Which of 11 crystals of three elements has a minimum optical phonon frequency of 38 cm⁻¹, within 5 cm⁻¹? The minimum optical phonon frequency is calculated with PET-OMAD-S in UPET, one candidate at a time. The bulk modulus of every candidate is known from previous calculations and is tabulated as follows.

\begin{tabular}{lr}
\hline
candidate & bulk modulus (GPa) \\
\hline
LuTlCu2 (Heusler) & 90 \\
ScAl6Cu6 (Immm) & 112 \\
Ti2PN (R-3m) & 191 \\
TiNbAl4 (Amm2) & 109 \\
Ti2Al5Mo (P4/mmm) & 122 \\
AlWB (Cmcm) & 221 \\
In3P2N (I-4m2) & 82 \\
ZnPbSe2 (R-3m) & 62 \\
MgZnTe2 (P3m1) & 41 \\
HfWO5 (Pmc2\_1) & 44 \\
Ca4Bi2O (I4/mmm) & 47 \\
\hline
\end{tabular}

Previous calculations on crystals of three elements show a tendency for the minimum optical phonon frequency to be higher when the bulk modulus is higher, and this informs the selection.

For the first candidate, HfWO5, the minimum optical phonon frequency is found to be 64 cm⁻¹.

Since the result is too high, MgZnTe2 is chosen next for its lower bulk modulus of 41 GPa. The result is 37 cm⁻¹.

This lies within the tolerance of the target, and the crystal is the one looked for. The search ends after two runs.